## Screening crystals that contain phosphorus for a target formation energy

Sought here is a crystal among 13 crystals that contain phosphorus with a formation energy of −0.8315 eV/atom, within 0.0500 eV/atom. Values come from r2SCAN+D3(BJ)-ATM in the unnamed plane-wave code, one candidate at a time. From earlier calculations, each candidate has a known volume per atom:

```
candidate         volume per atom (Å³)
CaCdSn2P4 (I-4)                 26.907
SrCaZn4P4 (C2/m)                19.484
In2SbP (P-4m2)                  29.860
In6As5P (P3m1)                  27.702
AlBPN (P3m1)                    11.385
In2AsP (P-4m2)                  26.780
MgZnSiGeP4 (I-4)                20.211
AsPO4 (Cmcm)                    12.008
Al2PN (R3m)                     14.883
CdSiP2 (I-42d)                  21.003
MoPBr (P6_3mc)                  19.246
GaBPN (P3m1)                    11.699
LiPTeO6 (Imma)                  11.433
```

Among crystals that contain phosphorus, earlier results show that a larger volume per atom mostly goes with a higher formation energy, and the choice follows this.

With In2AsP as the starting point, the result is −0.3610 eV/atom.

With the value too high, MgZnSiGeP4 is tried next for its smaller volume per atom of 20.211 Å³. Result: −0.3849 eV/atom.

Too high. Turning to a smaller volume per atom, the next candidate is Al2PN (14.883 Å³), which gives −0.8109 eV/atom.

This crystal is the one sought, matching −0.8315 eV/atom. The search ends after three runs.